A crystal with a band gap of 1.78 eV (tolerance 0.10 eV) is sought among 14 crystals that contain hafnium. Each candidate is calculated in turn, using PBEsol in ABINIT.

The table below lists the formation energy for each candidate, as obtained in earlier calculations.

```
candidate,formation energy (eV/atom)
BaSrHfPbO6 (Pmmm),-2.558
Hf3N4 (Fd-3m),-1.784
HfTiPb2O6 (I4/m),-2.485
ZrHfO4 (P2_1/c),-3.515
Ba2HfTiO6 (Fm-3m),-3.334
HfTaN2 (P-6m2),-1.593
HfTa2Nb2N5 (I4mm),-1.337
Sr2ZrHfO6 (I4/m),-3.418
HfTiSe4 (Pc),-1.055
Li2HfMoO6 (R3),-2.520
HfSi4GeN8 (Pm),-1.045
HfTa3NbC5 (I4mm),-0.751
Hf2Cu (I4/mmm),-0.161
HfCrN2 (P4/mmm),-1.262
```

Previous results show that, for crystals that contain hafnium, the formation energies and band gaps mostly move in opposite directions: a higher formation energy goes with a smaller band gap. The choice was made accordingly. The search begins with HfCrN2, which gives 0.00 eV. This is too low, so a crystal with a lower formation energy is taken next: BaSrHfPbO6, with -2.558 eV/atom. It gives 1.65 eV. Since the result is too low, Ba2HfTiO6 follows, its formation energy being lower at -3.334 eV/atom. It gives 2.45 eV. Closest result so far: 1.65 eV, for BaSrHfPbO6. By the guiding rule and the computed values, the wanted formation energy should fall between -3.334 eV/atom and -2.558 eV/atom. No untried candidate is found there, so the search toward 1.78 eV is closed after three runs.